The goal is to find the strain along [100] under uniaxial stress that gives FeNi2Pt (Pmm2) a density of 12.710 g/cm³, within 0.004 g/cm³. Calculations with PBEsol in VASP are used for this. The calculations can only be done at -0.75, 0, +0.75 and +1.5 %.

The first run, at 0 %, gives 12.764 g/cm³.

So far the result is too high. Since stretching a crystal usually lowers its density, the next setting should be +1.5 %. The run with +1.5 % gives 12.709 g/cm³. The result matches 12.710 g/cm³ within the tolerance. So the search stops after two runs.